Which of 9 crystals that contain chromium has a bulk modulus of 58.9 GPa, within 0.9 GPa? The bulk modulus is calculated with rVV10 in the unnamed plane-wave code, one candidate at a time. Earlier calculations give the formation energy of each candidate, listed below.

| candidate | structure | formation energy (eV/atom) |
|---|---|---|
| CrW2MoO12 | Cm | -2.07 |
| CrMo3Se4S4 | P3m1 | -0.71 |
| Cr2SiGeSe6 | R3 | -0.39 |
| Cr2SiGeS6 | R3 | -0.65 |
| CrCoCuS4 | P222 | -0.52 |
| CrCo2S4 | P-42m | -0.57 |
| VCrTe4 | P-3m1 | -0.18 |
| Cr2SiGeTe6 | R3 | -0.11 |
| CrCu2S4 | P-42m | -0.48 |

Earlier results for crystals that contain chromium show that those with a higher formation energy mostly have a lower bulk modulus. This trend guides the choice of candidates, and it applies only to crystals that contain chromium. The search begins with CrMo3Se4S4, whose bulk modulus comes out at 53.1 GPa. This is too low, so a crystal with a lower formation energy is next: CrW2MoO12, with -2.07 eV/atom. It gives 59.2 GPa. With this result the crystal meets the target of 58.9 GPa, after two runs in all.